To identify a crystal with a density of 6.1 g/cm³ (tolerance 0.1 g/cm³) among 10 crystals that contain strontium, PBE+D3 calculations were run in SIESTA 5.4.2 for one candidate at a time.

For all candidates, the mean atomic mass had been determined previously. The values are listed below.

| candidate | structure | mean atomic mass (u) |
|---|---|---|
| Sr2H3NO6 | P-62m | 24.02 |
| Sr5CdO6 | Pmmm | 53.88 |
| BaSrH3NO6 | P-6 | 28.16 |
| SrTe | rock salt | 107.61 |
| SrGaSnH | P3m1 | 69.27 |
| Ba4SrCdO6 | Pmmm | 70.45 |
| SrSnO3 | Pnma | 50.87 |
| Ba2Sr3CdO6 | Pmm2 | 62.16 |
| K2SrH2Br2 | P4/mmm | 46.81 |
| Sr3CdF8 | Pm-3m | 43.94 |

For crystals that contain strontium, previous results indicated that a higher mean atomic mass was mostly accompanied by a higher density. This trend was used to choose the next candidate.

The initial candidate, K2SrH2Br2, gave a density of 2.4 g/cm³. The value was below the target. A crystal with a higher mean atomic mass, Ba4SrCdO6 at 70.45 u, was calculated next and yielded 6.1 g/cm³. This matched the target of 6.1 g/cm³ within the tolerance, so this crystal was the one being looked for.